Which strain along [100] under uniaxial stress brings the mean nearest-neighbour distance of YSc2InN4 (I4/mmm) to 2.2977 Å within 0.0008 Å? PBEsol runs in VASP decide it. The settings are limited to 0, +0.75, +1.5 and +2.25 %.

Run 1, at +1.5 %, gives 2.2924 Å.

The value is below target. One run does not show which way to go, so 0 % is tried next, giving 2.3029 Å.

A straight line through the last two results points to about +0.74 %. +0.75 % is the nearest setting and gives 2.2978 Å.

This lies within tolerance. No further runs are needed.